At which strain along [0001] under uniaxial stress does the longitudinal speed of sound of BeO (wurtzite) reach 11.965 km/s, within 0.007 km/s? We answer this with PBEsol calculations in Quantum ESPRESSO 7.5. We can run the calculations only at -3.6, -2.4, -1.2 and 0 %.

We start at 0 % and get 11.863 km/s. Our first run sits at an extreme setting, and its value comes out too low. Only settings on one side remain, so we try −1.2 % next, which gives 11.922 km/s. Fitting a straight line to the last two runs puts the target near −2.1 %. We take −2.4 %, the closest setting, which yields 11.969 km/s. We reach the target with −2.4 %, which gives 11.969 km/s.

The following table collects the runs described above in the order in which they were carried out.

```
strain (%)  longitudinal speed of sound (km/s)
0                                       11.863
−1.2                                    11.922
−2.4                                    11.969
```